The aim is to identify, among 8 crystals that contain cobalt, a crystal with a band gap of 2.59 eV within 0.05 eV, calculating the band gap of one candidate after another with GLLB-SC in GPAW 26.7.0. Before these calculations, each structure was relaxed with PBEsol. The following table lists the candidates with the mean atomic mass of each, taken as known.

| candidate | structure | mean atomic mass (u) |
|---|---|---|
| LiCoO2 | R-3m | 24 |
| NaCoO2 | R-3m | 28 |
| TiCoSb | half-Heusler | 76 |
| Li2TaCo3O8 | R-3m | 36 |
| NbCoPb | half-Heusler | 120 |
| LiCoSe2 | R-3m | 56 |
| CoSbO4 | Imma | 41 |
| CoAgO2 | P6_3/mmc | 50 |

For crystals that contain cobalt, earlier calculations indicate that where the mean atomic mass is higher, the band gap is mostly smaller. This trend steers the search. The search opens with Li2TaCo3O8, for which the result is 2.44 eV. Since the result lies below the target, the next candidate should have a lower mean atomic mass. The crystal NaCoO2, with 28 u, gives 2.48 eV. The value is too low, which points to a lower mean atomic mass. The next choice, LiCoO2 at 24 u, yields 2.56 eV. This result lies within the tolerance, and the crystal is the one sought.